Finding the biaxial strain in the (001) plane that gives ZnS (zinc blende) the wanted minimum direct gap

Goal: the biaxial strain in the (001) plane that brings the minimum direct gap of ZnS (zinc blende) to 3.338 eV, within 0.002 eV. Each run is a calculation with G0W0@PBEsol in VASP. These calculations start from structures relaxed earlier with PBEsol. Runs are possible only at the following settings: -1, -0.5, 0, +0.5 and +1 %.

Starting at +1 %, the calculation gives 3.243 eV.

The starting point was the extreme setting, and the value it produced was too low. Because no setting lies further out, the remaining candidates are all on one side. Running +0.5 % gives 3.289 eV.

From the last two runs, a linear estimate gives -0.03 %. The closest setting available is 0 %, and it gives 3.337 eV.

This meets the target of 3.338 eV within the tolerance, which ends the search.